Setting the Young's modulus of Si (diamond) by way of the share of Si replaced by Ge

The aim is to find the share of Si replaced by Ge at which Si (diamond) has a Young's modulus of 133 GPa, to within 1 GPa. The runs use PBE in GPAW. Only a fixed set of settings can be run here: 0, 12.5, 50 and 75 %.

Run one is at 12.5 % and yields 146 GPa. That is too high. One run alone does not tell which way to go, so the next is at 75 %. It gives 122 GPa. Going by a straight line through the last two results, the target should be near 46 %. At 50 %, the nearest setting, we get 133 GPa. Good enough. The search is finished.